# Crystals of space group I4/mmm: identification of a crystal with a specified volume per atom

Which of 14 crystals of space group I4/mmm has a volume per atom of 10.9 Å³ within 1.0 Å³? To answer this, the volume per atom was calculated candidate by candidate using PBE+D3(BJ) in VASP 6.6.1. Known values of the mean atomic mass for the candidates are as follows.

| candidate | mean atomic mass (u) |
|---|---|
| PbSe | 143 |
| Tl | 204 |
| Rb | 85 |
| Se3Br | 79 |
| TiH2 | 17 |
| Sn | 119 |
| Na | 23 |
| Cu | 64 |
| Pb | 207 |
| BaO2 | 56 |
| SnSe | 99 |
| Ga3Sb | 83 |
| In | 115 |
| Be | 9 |

Earlier results for crystals of space group I4/mmm show that those with a higher mean atomic mass mostly have a larger volume per atom. This trend guided the choice of candidates. The search starts with In, which gives 26.1 Å³. The result is too high. The next candidate, Cu, has a lower mean atomic mass (64 u) and gives 11.4 Å³. With this result within the tolerance, the search is complete. It required two runs.